**Searching among crystals of space group Pmm2 that contain molybdenum for a crystal with a target density of states near the Fermi level**

The density of states near the Fermi level is to be calculated with LAK in VASP 6.6.1, one crystal at a time, until one of 11 crystals of space group Pmm2 that contain molybdenum is found with a value of 0.72 states/eV per atom, within 0.01 states/eV per atom. All calculations start from structures that were relaxed earlier with r2SCAN. The following table lists the candidates with their mean atomic mass, which is known beforehand.

| candidate | mean atomic mass (u) |
|---|---|
| TaVMo2P4 | 68.46 |
| TaWMo2P4 | 85.07 |
| Nb3MoN4 | 53.84 |
| AgPtMo2 | 123.71 |
| HfTi2MoSi4 | 60.31 |
| TaCrMo2P4 | 68.59 |
| TaNbMo2P4 | 73.71 |
| PtRhMo2 | 122.47 |
| ZrTiMo2Si4 | 55.42 |
| WMoN2 | 76.95 |
| NiPtMo2 | 111.42 |

A guide for the search comes from earlier results for crystals of space group Pmm2 that contain molybdenum. Within this group, a higher mean atomic mass mostly goes with a higher density of states near the Fermi level. Candidate 1 is ZrTiMo2Si4, giving 0.50 states/eV per atom. Since the value is too low, the next crystal should have a higher mean atomic mass. The choice is NiPtMo2, at 111.42 u, and it yields 0.72 states/eV per atom. This value satisfies the tolerance, and the search among the crystals stops with this one.